Tuning of the density of In4TeSeS2 (P3m1) by share of In replaced by Ga

For In4TeSeS2 (P3m1), the share of In replaced by Ga giving a density of 4.65 g/cm³ within 0.02 g/cm³ is located with r2SCAN+D3(BJ)-ATM calculations in the unnamed plane-wave code. Only 0, 37.5, 62.5, 75 and 100 % are supported as settings for new runs.

Starting at 62.5 %, the result is 4.86 g/cm³.

Since the result is too high and one run does not show the direction, 100 % is tried next. The result is 4.65 g/cm³. The target of 4.65 g/cm³ is thus met within the tolerance, and the search is concluded after two runs.